Calculations with PET-MAD-S 1.6 in UPET are used to find the biaxial strain in its plane at which the film height of CaPb3I8 (single layer) comes to 3.623 Å, allowing a deviation of 0.020 Å. Calculations can be performed only at the following settings: 0, +0.75, +1.5 and +3 %.

The search begins at +3 %, where the value obtained is 3.570 Å. The search began at a setting at the edge of the range, where the value proved too low. This leaves settings on a single side, of which +0.75 % comes next. Its result is 3.693 Å. Drawing a straight line through the two most recent results, one expects the target at roughly +2.03 %. At +1.5 %, the nearest setting to this, the value is 3.653 Å. For the neighbouring settings +1.5 % and +3 %, the results lie on either side of the target of 3.623 Å. Neither is close enough to it. A linear estimate puts the target at about +2.04 %, and the closest of the available settings is +1.5 %, which gives 3.653 Å.